## Search of crystals that contain palladium for a target Debye temperature

Among 10 crystals that contain palladium, one with a Debye temperature of 352.13 K, within 7.00 K, is sought. Calculations use PET-OMat-S in UPET, one candidate per run. Mean nearest-neighbour distance for each candidate, from earlier calculations:

```json
[
  {"candidate": "Pd6Pt2SiGe7 (Cm)", "mean nearest-neighbour distance (Å)": 2.499},
  {"candidate": "Cu2AuPdSn2 (I4mm)", "mean nearest-neighbour distance (Å)": 2.694},
  {"candidate": "AgPdSn (I4/mmm)", "mean nearest-neighbour distance (Å)": 2.787},
  {"candidate": "AgAuPd2 (C2/m)", "mean nearest-neighbour distance (Å)": 2.844},
  {"candidate": "AlIn3Pd2 (Cmmm)", "mean nearest-neighbour distance (Å)": 2.683},
  {"candidate": "Mn2CoPd (P4/mmm)", "mean nearest-neighbour distance (Å)": 2.559},
  {"candidate": "NiPdRu2Si8 (P2/m)", "mean nearest-neighbour distance (Å)": 2.405},
  {"candidate": "MnPdSi (P-62m)", "mean nearest-neighbour distance (Å)": 2.423},
  {"candidate": "FeCoPd2 (P2/m)", "mean nearest-neighbour distance (Å)": 2.663},
  {"candidate": "Fe2CoPd3 (Amm2)", "mean nearest-neighbour distance (Å)": 2.592}
]
```

Guide for crystals that contain palladium: a larger mean nearest-neighbour distance mostly means a lower Debye temperature, according to earlier results.

The search starts with Fe2CoPd3, which gives 301.87 K.

The last value is too low. Moving to a smaller mean nearest-neighbour distance, the next candidate is Pd6Pt2SiGe7, with 2.499 Å. It gives 283.58 K.

Contrary to expectation, the result for Pd6Pt2SiGe7 moved away from the target. This shows that the mean nearest-neighbour distance does not account for everything. The search continues from here. To raise the value, a crystal with a smaller mean nearest-neighbour distance is taken: NiPdRu2Si8, at 2.405 Å. Its result is 346.99 K.

This crystal is the one sought. The search is complete.